# Finding the thickness of a film with (010) faces that gives CuSe2 (Pnnm) a chosen mean nearest-neighbour distance

The target is a mean nearest-neighbour distance of 2.4134 Å for CuSe2 (Pnnm), with a tolerance of 0.0005 Å. Runs with PBEsol in GPAW are made at different values of the thickness of a film with (010) faces until it is met. Runs can be carried out at 6.1, 9.2, 12.2 and 15.3 Å, and at no other setting.

The first setting tried is 6.1 Å. It gives 2.4183 Å.

The opening run, at an outermost setting, returned a value above the target. All remaining candidates lie on one side of it. The search continues with 9.2 Å, which gives 2.4136 Å.

The target of 2.4134 Å is thus met within the tolerance. The search ends after two runs.